## Screening of crystals of space group Cm for band gap

Which of 15 crystals of space group Cm has a band gap of 1.6 eV, within 0.1 eV? To answer this, the band gap is calculated for one candidate at a time with revPBE+D3(BJ) in Quantum ESPRESSO 7.5. Structural relaxation preceded the calculations and was carried out with PBEsol. Known values of the mean atomic mass for all candidates appear in the table below.

| candidate | mean atomic mass (u) |
|---|---|
| Al2Ga3BN6 | 29.83 |
| In4N3Cl3 | 60.77 |
| Zn2SeS | 60.45 |
| Ga3In3Sb4As2 | 99.21 |
| Al5In3Sb4As2P2 | 73.64 |
| Mg2SiGeO6 | 24.53 |
| LiCu2Ag2Cl5 | 52.70 |
| Hg2SeS | 128.05 |
| Ga3B3Sb4As2 | 73.21 |
| Al5In3Bi2Sb4P2 | 90.39 |
| AlIn5N6 | 57.09 |
| K4Sb3Br3 | 76.14 |
| Zn2Al3GaO8 | 29.24 |
| Zn2Al3InO8 | 32.47 |
| Cs4Sb3Br3 | 113.66 |

Among crystals of space group Cm, a higher mean atomic mass has mostly gone with a smaller band gap in earlier results. The choice of candidate follows this. The search starts with Mg2SiGeO6, whose band gap is found to be 3.6 eV. This is too high, so a crystal with a higher mean atomic mass comes next: K4Sb3Br3, whose mean atomic mass is 76.14 u. It gives 0.0 eV. The last two results, on a straight line, point to a mean atomic mass near 53.20 u. Among the candidates not yet calculated, LiCu2Ag2Cl5 (52.70 u) lies nearest and gives 1.0 eV. According to a linear estimate from the last two results, the target corresponds to a mean atomic mass of about 38.64 u. The nearest remaining candidate is Zn2Al3InO8, at 32.47 u, which yields 1.6 eV. In total four runs were needed to find the crystal that was looked for.